Using r2SCAN in VASP 6.6.1, I calculate the effective electron mass of 12 crystals that contain hafnium one by one until one comes to 0.34 mₑ, within 0.03 mₑ.

Before starting, I list the band gap of the candidates, which earlier calculations have already provided.

```
candidate,band gap (eV)
Zr2HfPb3S9 (Cmmm),0.99
Hf2SiSnO8 (I-4m2),4.18
HfGeO4 (P-42_1m),3.21
HfTi2Pb3O9 (P-3m1),2.47
BaSrHf2O6 (I-42m),4.45
ZrHf2SiO8 (C222),4.52
Sr2HfTiO6 (P4mm),3.03
Hf2GeO6 (C222),4.95
ZrHfO4 (Pmmn),4.78
HfSnPb2O6 (Pmm2),3.23
HfTiGe2O6 (P4/mmm),1.55
HfSi2GeO8 (P1),4.54
```

For crystals that contain hafnium, a larger band gap has mostly gone with a larger effective electron mass in earlier results, and this guides my choice. I begin the search with Hf2GeO6 and obtain 0.60 mₑ. This is too high, so I take a crystal with a smaller band gap next: Hf2SiSnO8, whose band gap is 4.18 eV. It gives 0.58 mₑ. The result is above the target. I therefore choose HfSnPb2O6, with a smaller band gap of 3.23 eV, and get 0.35 mₑ. With this result I have found the crystal I was looking for.